### Finding the biaxial strain in the (100) plane at which TaVO5 (Pmn2_1) reaches a target in-plane stress

We look for the biaxial strain in the (100) plane that brings the in-plane stress of TaVO5 (Pmn2_1) to 5.338 GPa (tolerance 0.700 GPa), using PBE in the unnamed code. Runs are possible only at -3, -1.5, +1.5 and +3 %.

At -1.5 %, the first result is -3.711 GPa. Because more stretching needs more tensile stress, a value that is too low calls for a step toward +1.5 %. That run yields 2.901 GPa. The linear estimate from the last two runs is about +2.6 %. We run at +3 %, the closest available setting, and get 5.039 GPa. That is within the tolerance. The search ends after three runs.

All runs described above appear here in the order of their execution.

```
strain (%)  in-plane stress (GPa)
-1.5                       -3.711
1.5                         2.901
3                           5.039
```